# Screening crystals that contain nickel for a prescribed Young's modulus

We search 14 crystals that contain nickel for a Young's modulus of 137.62 GPa, allowing a tolerance of 7.00 GPa. Each candidate is treated individually with SevenNet 0.13.0 at the SevenNet-l3i5 level. For each candidate, the volume per atom has been determined in earlier calculations. These values are collected below.

```
candidate	volume per atom (Å³)
CoNi6Pt (P4/mmm)	11.497
Fe3Ni3Pt2 (P-4m2)	12.299
Co4NiCu2Pt (P2/m)	11.874
NiCuSn8 (C222)	24.020
CoNiAu2Sn4 (C2/m)	20.147
FeNiPt (P3m1)	12.647
Ni3CuAg2Sn2 (Pmm2)	15.156
NiPd2RuSi4 (Pm)	14.082
MnCoNi2B4 (Pm)	8.128
Ni2PdPtIr4Si8 (Cm)	14.178
Mn2NiTe4 (spinel)	23.835
TiNiSi2 (P4/mmm)	12.874
Fe2CoNi3B6 (Amm2)	8.089
Ni7Au (P4/mmm)	11.734
```

As earlier results for crystals that contain nickel show, candidates whose volume per atom is larger usually have a Young's modulus that is lower. The search is steered by this trend.

1. The search starts with Ni2PdPtIr4Si8, which gives 105.91 GPa.
2. The result being too low, the search proceeds to Co4NiCu2Pt, whose volume per atom of 11.874 Å³ is smaller. It returns 192.52 GPa.
3. A straight line through the last two results places the target at a volume per atom of about 13.334 Å³. Among the remaining candidates, TiNiSi2 (12.874 Å³) comes closest and gives 135.35 GPa.

This crystal is therefore the one sought, and the search ends after three runs.